The elastic constant C13 of ZnGeN2 (R-3m) is to be brought to 92.29 GPa, within 0.70 GPa, by choosing the biaxial strain in the (0001) plane. PBEsol calculations in Quantum ESPRESSO are used. Calculations are available only at -1, -0.5, 0, +0.5 and +1 %.

The first run, at 0 %, gives 95.15 GPa. This lies above the target. To find the direction, a run at -1 % follows. It yields 102.17 GPa. By a linear estimate, the target lies at about +0.41 %. The run is made at +0.5 %, the nearest possible setting. It yields 91.85 GPa. With 91.85 GPa at +0.5 %, the target is met. The search used three runs.

Each run described above is listed below. The rows follow the order of the runs.

| strain (%) | C13 (GPa) |
|---|---|
| 0 | 95.15 |
| -1 | 102.17 |
| 0.5 | 91.85 |